Among 11 crystals that contain bismuth, the search looks for a band gap of 4.43 eV, allowing 0.10 eV. Each candidate is calculated separately with PBE0 in VASP. The crystal structures were relaxed beforehand with r2SCAN. Candidates, with their mean atomic mass as already known:

```
candidate     structure  mean atomic mass (u)
La2Al3BiO9        P-3m1                  47.4
CuSiBiS             R3m                  83.2
RbK2Bi          Heusler                  93.2
KTl2Bi3S6          C2/m                 105.6
Cd2Bi2S4IBr          Cm                  97.8
Ti2Bi2O7          Fd-3m                  56.9
K2TlBi3S6          C2/m                  91.8
GaBiTeS2           Imm2                  94.1
Rb2KBi            F-43m                 104.8
K3Bi              Fm-3m                  81.6
LaAg2BiSe2O2       P4mm                  94.2
```

The search is guided by earlier results for crystals that contain bismuth, in which a higher mean atomic mass mostly came with a smaller band gap.

The search starts with K3Bi, which gives 1.33 eV. Since the value is below the target, the search moves to a lower mean atomic mass. La2Al3BiO9, at 47.4 u, yields 5.15 eV. Linear estimate from the last two results: a mean atomic mass of about 53.8 u. The closest remaining candidate is Ti2Bi2O7, at 56.9 u. Result: 4.61 eV. The search ended without a match. From the results so far and the search rule, the wanted crystal should have a mean atomic mass between 56.9 u and 81.6 u. No untried candidate lies in that range. Closest result: Ti2Bi2O7, with 4.61 eV.